Which of 12 crystals of space group C2/m has a band gap of 2.08 eV, within 0.08 eV? We calculate the band gap one candidate at a time with PW91 in Quantum ESPRESSO. All structures had been relaxed with PBEsol prior to these calculations.

Each candidate's mean atomic mass, known in advance, is given in the table.

```
candidate  mean atomic mass (u)
NbAlO4                     30.6
HfWN2                      97.6
Ti2SiGe                    49.1
Y5InN6                     53.6
RbAuI3                    132.6
TiTaWC3                    74.8
Si3Ge2                     45.9
HfMoN2                     75.6
Ta2Nb5C7                   65.0
ScAlN2                     25.0
Sc5GaN6                    31.5
Zr5TiN6                    49.0
```

Prior data on crystals of space group C2/m link a higher mean atomic mass with a smaller band gap in most cases. This relation directs the search.

For NbAlO4, the first candidate, the band gap comes out as 3.72 eV.

The result exceeds the target. We turn to HfMoN2, whose mean atomic mass is higher at 75.6 u, and obtain 0.00 eV.

Drawing a straight line through the last two results suggests a mean atomic mass near 50.4 u. The nearest remaining candidate is Ti2SiGe (49.1 u), giving 0.00 eV.

The value is too low. Next comes Sc5GaN6, with a lower mean atomic mass of 31.5 u, giving 0.35 eV.

No remaining candidate has a mean atomic mass in the expected range of 30.6 u to 31.5 u, a range that follows from the results and the search rule together. The search therefore stops after four runs. The closest result is 3.72 eV, for NbAlO4.